The density of MgZnCdO3 (P-3m1) as a function of biaxial strain in the (11-20) plane

The aim is the biaxial strain in the (11-20) plane that brings the density of MgZnCdO3 (P-3m1) to 6.404 g/cm³ within 0.010 g/cm³. The calculations use PBEsol in VASP 6.6.1. Calculations are available only at -2, -1, 0, +1 and +2 %.

We begin at +2 %, which gives 6.334 g/cm³. The value so far is too low. Since stretching a crystal usually lowers its density, the next run used +1 %, which gave 6.409 g/cm³. The target of 6.404 g/cm³ is thus met within the tolerance, and the search stops here.